Screening sheets that contain zirconium for a target ionisation energy

Which of 11 sheets that contain zirconium has an ionisation energy of 6.415 eV, to within 0.040 eV? To answer this, candidates are calculated one after another with LDA, using SIESTA. Structural relaxation had been carried out in advance with PBE+D3(BJ), and the resulting geometries were used as given. The table below records the band gap of the candidates, taken from earlier calculations.

| candidate | form | band gap (eV) |
|---|---|---|
| ZrHf2S6 | 2 layers | 0.920 |
| ZrSnSe3S | single layer | 0.700 |
| ZrCl2 | 2 layers | 0.876 |
| ZrS2 | 3 layers | 0.817 |
| ZrHfSeS5 | single layer | 0.762 |
| ZrHfSnSe6 | single layer | 0.347 |
| Zr2TiSnN4Cl4 | single layer | 1.285 |
| Zr2HfTiS8 | single layer | 0.665 |
| ZrMo2O8 | 2 layers | 3.058 |
| ZrHfSe4 | single layer | 0.352 |
| ZrTi2SnS8 | single layer | 0.236 |

For sheets that contain zirconium, a larger band gap has mostly been accompanied by a higher ionisation energy in earlier results. This relation is used to direct the search.

1. The first candidate is Zr2HfTiS8, whose ionisation energy comes out as 6.358 eV.
2. The last result is too low, so a crystal with a larger band gap was taken next: ZrSnSe3S, with a band gap of 0.700 eV. It gave 6.186 eV.
3. The outcome for ZrSnSe3S departs from the rule of thumb, as it moved away from the target. This shows that band gap alone does not decide the matter. The search goes on. As the value is too low, the search moved to a larger band gap, taking ZrS2 (0.817 eV). The outcome was 6.400 eV.

This identifies the crystal sought, and no further candidates need to be examined.